### Finding a crystal with a specified longitudinal speed of sound among crystals with the wurtzite structure

The goal is a crystal with a longitudinal speed of sound of 4.1 km/s, within 0.1 km/s. The candidates are 12 crystals with the wurtzite structure. We compute them one after another with PET-MAD-S 1.6 in UPET.

Each candidate is listed with its known mean atomic mass.

| candidate | mean atomic mass (u) |
|---|---|
| TaN | 97 |
| CdS | 72 |
| HgSe | 140 |
| MgS | 28 |
| ZnO | 41 |
| InP | 73 |
| CdTe | 120 |
| WN | 99 |
| InN | 64 |
| GaAs | 72 |
| GaSb | 96 |
| MgO | 20 |

Among crystals with the wurtzite structure, those with a higher mean atomic mass mostly have a lower longitudinal speed of sound, according to earlier results. The search uses this trend.

We compute MgS first and obtain 6.4 km/s. Since the value is above the target, we try GaSb, with a higher mean atomic mass of 96 u. This gives 4.1 km/s. The search is complete after two runs, as this crystal meets the target within the tolerance.